Among 10 films with (10-10) faces that contain cadmium, one with a work function of 4.18 eV is sought. The tolerance is 0.05 eV. Candidates are calculated one after the other with PBEsol in VASP.

For each candidate, the mean nearest-neighbour distance is known from previous calculations. The table collects these values.

| candidate | crystal structure | film | mean nearest-neighbour distance (Å) |
|---|---|---|---|
| La2CdPd4Pb(10-10) | P-3m1 | 4.0 Å | 2.685 |
| Cd3Au3Ge2Sn4(10-10) | – | 12 Å, Ge at the surface | 2.741 |
| CdAuSn2(10-10) | P-3m1 | 11.7 Å | 2.786 |
| Ba4Mg7Cd(10-10) | – | 11 Å, Cd at the surface | 3.259 |
| Al2CdPt(10-10) | P-3m1 | 3.6 Å | 2.515 |
| CaCdPb(10-10) | P-62m | 6.7 Å | 3.054 |
| Mg2Zn3CdO6(10-10) | – | 10 Å, Cd at the surface | 2.059 |
| MgCdO2(10-10) | R-3m | 4.5 Å | 2.007 |
| Cd(10-10) | hcp | 12.7 Å | 2.933 |
| MgCdPtSi(10-10) | – | 7 Å, Cd at the surface | 2.563 |

Among films with (10-10) faces that contain cadmium, a larger mean nearest-neighbour distance mostly goes with a smaller work function. Earlier results show this. The choice of candidate follows from it. The search starts with Cd3Au3Ge2Sn4(10-10). The result is 4.34 eV. Too high. The next pick is CdAuSn2(10-10), whose mean nearest-neighbour distance is larger, at 2.786 Å. The result is 4.15 eV. This is the crystal sought. The search is complete.